Finding a crystal with a given minimum direct gap among crystals that contain tin

Among 14 crystals that contain tin, we look for one whose minimum direct gap equals 4.00 eV to within 0.10 eV. The minimum direct gap is calculated with rev-vdW-DF2 in Quantum ESPRESSO, one candidate after another. The table below lists the mean atomic mass of every candidate, which is known in advance.

```
candidate	structure	mean atomic mass (u)
GeSnBi2Te5	R3m	138.59
ZnSnPb2O4	I4mm	82.81
Ge3SnSe2S2	Imm2	69.83
Sn4Se7S	P3m1	88.31
SnBiSbTe4	C2/m	137.12
SnPb2O3	P2_1/m	96.85
SnPb2Te2Se	P3m1	144.55
SnSO4	Pnma	35.79
SnPb4Te4S	R3m	149.00
ZrSnSe2S2	P3m1	72.00
PtSn2Se2S4	P-3m1	79.85
SnH4N2F2	C2/m	20.97
ZrHfSnSe6	P3m1	95.81
Ge3SnI8	P-6m2	112.65
```

Earlier results for crystals that contain tin show that those with a higher mean atomic mass mostly have a smaller minimum direct gap, and this guides our choice among the candidates. Our first choice is Ge3SnI8, for which we obtain 1.84 eV. Since the value is too low, the search turns to a lower mean atomic mass, choosing SnSO4 (35.79 u). It gives 4.05 eV. For SnSO4 we obtain 4.05 eV, which meets the target of 4.00 eV, and we stop after two runs.